The band gap is to be calculated with LDA in SIESTA 5.4.2, one crystal at a time, until one of 14 crystals that contain magnesium is found with a value of 1.620 eV, within 0.100 eV. All calculations start from structures that were relaxed earlier with PBEsol.

The table gives the known mean atomic mass of all candidates.

| candidate | structure | mean atomic mass (u) |
|---|---|---|
| MgZnCd2S4 | P3m1 | 55.34 |
| MgAlGaO4 | R3m | 26.43 |
| Mg2PtSi | P6_3/mmc | 67.94 |
| Mg2SiGeO6 | Cm | 24.53 |
| MgZn3Te2Se2 | P3m1 | 79.20 |
| Mg3Pd | Cu3Au type | 44.83 |
| Mg5ZnO6 | Cmmm | 23.57 |
| BaMg2As2 | P-3m1 | 67.16 |
| MgZn6CdO8 | Cm | 41.06 |
| MgZnGe2O6 | R3 | 33.09 |
| Mg4Ni3 | C2/m | 39.04 |
| Mg6Zn2Te7Se | Imm2 | 78.05 |
| Mg2InB6 | P6/mmm | 25.37 |
| MgHg3Te2Se2 | P3m1 | 129.90 |

For crystals that contain magnesium, earlier results suggest that the mean atomic mass and the band gap mostly move in opposite directions. Candidates with a higher mean atomic mass are therefore expected to have a smaller band gap. Starting with MgAlGaO4, the calculated band gap is 2.908 eV. Because the last result exceeds the target, MgZnCd2S4 is taken next for its higher mean atomic mass of 55.34 u. Its result is 1.660 eV. This value satisfies the tolerance, and the search among the crystals stops with this one.